Ga8Te3Se5 (P3m1): solving for the biaxial strain in the (0001) plane at a wanted volume per atom

Question: at what biaxial strain in the (0001) plane does the volume per atom of Ga8Te3Se5 (P3m1) reach 26.7 Å³, within 0.1 Å³? I answered this with r2SCAN+D3(BJ) calculations in VASP 6.6.1. The setting can only take the values 0, +1.5, +3 and +4.5 %.

First run, at +4.5 %: 28.4 Å³. The last value is too high, and stretching a crystal usually gives it more volume. The next setting is therefore +1.5 %, with a result of 27.3 Å³. The last two runs, joined by a straight line, reach the target at roughly -0.1 %. At 0 %, the nearest possible setting, the result is 26.6 Å³. That is close enough to 26.7 Å³ to be within the tolerance, so no further runs are needed.